Calculations with r2SCAN in VASP locate the share of Ti replaced by Zr at which the density of HfTiO (P2/m) comes to 9.87 g/cm³, accepting a deviation of 0.02 g/cm³. We compute this quantity only at 0, 25, 50, 75 and 100 %.

We start at 50 % and obtain 9.91 g/cm³.

A second run at 25 % gives 9.86 g/cm³. It is needed because the first value is too high and one run does not show which way to move.

The result meets the tolerance, and no further runs are needed.